# Finding the strain along [001] under uniaxial stress at which Ta2W2Mo (Fmm2) reaches a target mean nearest-neighbour distance

We sought the strain along [001] under uniaxial stress at which the mean nearest-neighbour distance of Ta2W2Mo (Fmm2) reaches 2.7447 Å, within 0.0020 Å, using MACE-MPA-0 calculations in MACE. Only the settings -2.4, -1.6, -0.8 and 0 % are accessible in the present set of runs.

Our initial setting of -2.4 % gives 2.7119 Å.

At this stage the result was too low. It is known that stretching a crystal usually moves its atoms apart, so -0.8 % was chosen next, giving 2.7338 Å.

Linear estimation from the last two results places the target near 0.00 %, so we ran 0 %, which yields 2.7449 Å.

This lies within the tolerance, and the search for 2.7447 Å ended after three runs.